Problem: which of 11 crystals that contain titanium has a volume per atom of 22.2 Å³, within 0.3 Å³? The volume per atom is calculated for one candidate at a time with PBE in VASP.

The mean atomic mass of each candidate is already known and listed below.

| candidate | mean atomic mass (u) |
|---|---|
| Zr2Ti (cubic Laves) | 77 |
| TiNi3Si4 (Pm) | 42 |
| ZrTiN (P4/mmm) | 51 |
| Ti4BeP (P4/mmm) | 39 |
| TiTa3Si8 (C222) | 68 |
| CaTiOs2Br2 (P4mm) | 105 |
| Ti4C3 (P4/mmm) | 33 |
| Ti2P2Te (Cmmm) | 57 |
| Ti3BiO3 (P-6m2) | 57 |
| Ti4Se (I4/mmm) | 54 |
| BaTiO3 (Amm2) | 47 |

For crystals that contain titanium, a higher mean atomic mass mostly goes with a larger volume per atom, as earlier results show. We use this to choose.

The first candidate is Ti4C3, whose volume per atom comes out as 16.2 Å³. As the value falls short of the target, the next candidate should have a higher mean atomic mass. This is TiTa3Si8, at 68 u, which gives 14.6 Å³. The value for TiTa3Si8 went the wrong way, which shows that mean atomic mass alone does not decide the outcome. We go on. To bring the value up, the next candidate has a higher mean atomic mass: CaTiOs2Br2 (105 u). It returns 25.2 Å³. Too high, then. Next is Zr2Ti, whose mean atomic mass of 77 u is lower, and it yields 22.1 Å³. Since this crystal meets the target, the search is complete after four runs.